This section looks among 16 crystals of space group R3m for one whose maximum zone-centre phonon frequency without LO shift lies within 30.00 cm⁻¹ of 739.61 cm⁻¹. Each candidate was calculated in turn with PBEsol in VASP 6.6.1. Earlier calculations provide the following values of the bulk modulus for the candidates.

```
candidate    bulk modulus (GPa)
Y2ScInN4                    182
SiSnC2                      169
GaInP2                       73
Ga3In2P5                     75
SiC                         222
Mg2Cd2TeS3                   52
Al7Sb2As2P3                  70
Ge4TeSe3                     47
ZnBe3Se2S2                   82
Mg2TeS                       44
LuScNi2Sb2                  111
GeSn3Se4                     47
Al2Ga2InP5                   81
Al2In3P5                     74
Al2NiCu                     125
TiSiC2                      189
```

Earlier results show a tendency among crystals of space group R3m: a higher bulk modulus mostly goes with a higher maximum zone-centre phonon frequency without LO shift. This served as a guide for the choice.

A first calculation for GeSn3Se4 gave 147.46 cm⁻¹. To bring the value up, I chose Y2ScInN4, whose bulk modulus is higher at 182 GPa. Its result was 586.61 cm⁻¹. As the result was below the target, the next candidate needed a higher bulk modulus. SiC, with 222 GPa, gave 921.15 cm⁻¹. I estimated the required bulk modulus at about 200 GPa with a straight line through the last two points. TiSiC2, at 189 GPa, was the closest match left and gave 752.71 cm⁻¹. The calculation for TiSiC2 gave 752.71 cm⁻¹, which meets the target of 739.61 cm⁻¹.